# Choosing the biaxial strain in the (0001) plane to tune the mean nearest-neighbour distance of AlGaO3 (R3m)

Using Quantum ESPRESSO and rev-vdW-DF2, we sought the biaxial strain in the (0001) plane at which the mean nearest-neighbour distance of AlGaO3 (R3m) comes to 1.863 Å, with a tolerance of 0.001 Å. The calculations are limited to 0, +0.5, +1 and +1.5 %.

The run at 0 % comes first and gives 1.858 Å. With the value too low and given that stretching a crystal usually moves its atoms apart, the search continues at +1 %: 1.869 Å. A linear estimate from the last two runs puts the target at about +0.45 %, so we run the closest setting, +0.5 %, and get 1.863 Å. The result is within tolerance, which ends the search after three runs.